### Screening crystals of space group C2/c by formation energy: a guide for beginners

Here we search among 15 crystals of space group C2/c for a crystal with a formation energy of -1.445 eV/atom, give or take 0.100 eV/atom. Each candidate is calculated separately with PBEsol in VASP. Earlier calculations have already provided the mean nearest-neighbour distance for every candidate, as shown in the table below.

| candidate | mean nearest-neighbour distance (Å) |
|---|---|
| AlCuAg2 | 2.61 |
| TaPO5 | 1.65 |
| GdNbO4 | 1.96 |
| HfSiGe | 2.66 |
| PtAs2 | 2.42 |
| Zr2CN | 2.30 |
| CdSe2O5 | 1.78 |
| KFeTe2 | 2.75 |
| Al2SiO5 | 1.79 |
| In2O3 | 2.09 |
| KSbS2 | 2.63 |
| Ga2Si2O7 | 1.66 |
| Li2CS3 | 1.93 |
| K2Sb4S7 | 2.57 |
| YSc2N3 | 2.25 |

Earlier results for crystals of space group C2/c show that those with a larger mean nearest-neighbour distance mostly have a higher formation energy as well, and we can use this to guide our choice. We begin with KSbS2, whose formation energy comes out as -0.744 eV/atom. To bring the value down toward the target, we pick a crystal with a smaller mean nearest-neighbour distance, namely PtAs2 with 2.42 Å. It yields -0.336 eV/atom. For PtAs2 the rule of thumb fails, since the value moved away from the target. We keep in mind that the mean nearest-neighbour distance is not all that counts and continue. Since the result is too high, the next candidate should have a smaller mean nearest-neighbour distance. GdNbO4, at 1.96 Å, gives -3.262 eV/atom. A linear estimate from the last two results gives a mean nearest-neighbour distance of about 2.25 Å. The closest remaining candidate is YSc2N3, at 2.25 Å. The result is -1.969 eV/atom. Estimate by straight line: mean nearest-neighbour distance ≈ 2.37 Å. Next Zr2CN (2.30 Å): -1.497 eV/atom. With this result we have found the crystal we were after, and no further calculations are needed. In total, the search for -1.445 eV/atom took five runs.